# Finding the share of Sb replaced by Te that gives WMoSb2P2 (Cm) a set lattice parameter c

Which share of Sb replaced by Te gives WMoSb2P2 (Cm) a lattice parameter c of 5.4129 Å, within 0.0005 Å? Each run is a PBEsol calculation in VASP. Calculations can be done at 0, 8.33, 12.5 and 25 % only.

At 12.5 % the calculation gives 5.4076 Å.

Too low. One run does not show which way to go, so a second run is made at 25 %: 5.4130 Å.

This is within the tolerance, so the search ends.

An interpolation between runs gives about 24.77 % for exactly 5.4129 Å.